Our aim is to find the biaxial strain in the (001) plane at which BaTiGe (P4/nmm) has a density of 4.415 g/cm³, within 0.009 g/cm³. To this end we carry out a series of r2SCAN calculations in VASP 6.6.1. Here the choice is limited: a run can be performed at -1.6, -0.8, 0, +0.8 and +1.6 %, and at no other setting.

At 0 %, the first calculation gives a value of 4.373 g/cm³.

We know that stretching a crystal usually lowers its density. With the current value too low, this points us toward -0.8 %, and the run there gives 4.417 g/cm³.

That falls within the tolerance, so no further runs are needed, and the search is complete after two runs.

To reach exactly 4.415 g/cm³, interpolation between the runs indicates a setting of about -0.764 %.